### Finding the pressure that gives AlGa2P3 (I-4m2) a target lattice parameter c

This workflow looks for the pressure that brings the lattice parameter c of AlGa2P3 (I-4m2) to 16.4383 Å, with a tolerance of 0.0300 Å. The calculations use PET-OMat-S in UPET. No run can be made at settings other than 0, 2, 4 and 8 GPa.

At 8 GPa, the first calculation gives 16.0303 Å.

A result that is too low can be corrected with a known relation, namely that pressure usually shortens the lattice parameters. Following it, the search continues at 4 GPa, which gives 16.2427 Å.

A linear estimate from the last two results places the target near 0.3 GPa. The next run is therefore at 0 GPa, the closest setting available, and it gives 16.5001 Å.

The target falls between the results for 0 GPa and 4 GPa, so a setting between them is chosen next: 2 GPa, which gives 16.3647 Å.

Since 0 GPa and 2 GPa are neighbours among the available settings and their results bracket 16.4383 Å without either being within the tolerance, no setting satisfies the search. The best available is 0 GPa, at 16.5001 Å. Linear interpolation gives about 0.9 GPa for the target.